The question was which of 9 crystals of space group Cm had a minimum direct gap of 7.5 eV, within 0.2 eV. The minimum direct gap was calculated with G0W0@PBE in VASP, one candidate at a time. Before these calculations, the structures had been relaxed with a different method, PBEsol.

The mean atomic mass of each candidate was already known and is listed in the following table.

```
candidate,mean atomic mass (u)
GeSnTe2,111.6
KPH2SO3,19.0
GaAlP2,39.7
HfGeSn2As4,98.5
Ga4As3P,66.8
AlGaO3,28.9
Y2SiGeO7,35.5
Cs2Ge2Br3Cl3,75.7
AlIn3As2P2,72.9
```

Previous results had indicated that, among crystals of space group Cm, a higher mean atomic mass usually meant a smaller minimum direct gap, and candidates were chosen with this in view.

The search began with HfGeSn2As4, which gave 1.0 eV.

The result fell short of the target, and a candidate with a lower mean atomic mass was chosen, KPH2SO3 at 19.0 u. This gave 7.4 eV.

This crystal was therefore the one sought, and the search ended after two runs.